This search seeks the biaxial strain in the (0001) plane for which ZnCdO2 (P3m1) has a density of 6.25 g/cm³, with a tolerance of 0.01 g/cm³. Each run is a PBEsol calculation performed in VASP 6.6.1. Calculations are available only at the following settings: -1.5, -1, -0.5 and 0 %.

The first run, at −1 %, gives 6.31 g/cm³.

So far the value is too high. It is known that stretching a crystal usually lowers its density. The search therefore moves to −0.5 %, and the result is 6.28 g/cm³.

A linear estimate from the last two runs places the target near 0.00 %. The closest setting available is 0 %, which yields 6.25 g/cm³.

The target of 6.25 g/cm³ is thereby met within the tolerance, and the search stops here.